Target: a volume per atom of 13.513 Å³, within 0.090 Å³, among 14 crystals of space group P-31m. Each candidate is calculated with PBE in CP2K 2026.2, one after the other.

The known mean atomic mass of the candidates is as follows.

| candidate | mean atomic mass (u) |
|---|---|
| CaAs2O6 | 32 |
| Nb6C5N | 53 |
| Nb2N | 67 |
| PbSb2O6 | 61 |
| Sc2GaIn3Cu6O12 | 45 |
| Ta2N | 125 |
| V6PN2 | 41 |
| SrAs2O6 | 37 |
| AlGaIn2O4 | 49 |
| CdAs2O6 | 40 |
| CrP2O6 | 23 |
| PbAs2O6 | 50 |
| CrIn2O6 | 42 |
| ScGa2In3Cu6O12 | 46 |

In crystals of space group P-31m, the volume per atom is mostly larger when the mean atomic mass is higher, as earlier results show. The search uses this trend to pick candidates. The first candidate is CrP2O6, with a volume per atom of 9.338 Å³. The result is too low, so the next candidate has a higher mean atomic mass: Nb2N, with 67 u. It gives 13.552 Å³. This crystal is the one that was looked for, and the search ends after two runs.